The question was at which strain along [001] under uniaxial stress the volume per atom of La2Zr2O7 (Fd-3m) reaches 14.49 Å³, within 0.01 Å³. It was answered by calculations with PET-MAD-S 1.6 in UPET 0.3.1. Calculations are restricted to the settings 0, +1.5, +3 and +4.5 %, and no others can be run.

The search was started at 0 %, where 14.30 Å³ was obtained.
Because the result so far was too low and stretching a crystal usually gives it more volume, +1.5 % was chosen next. It gave 14.39 Å³.
By a linear estimate through the last two runs, about +3.2 % would be needed. At +3 %, the nearest setting available, 14.49 Å³ was obtained.
The tolerance is met by this value, so the search was concluded.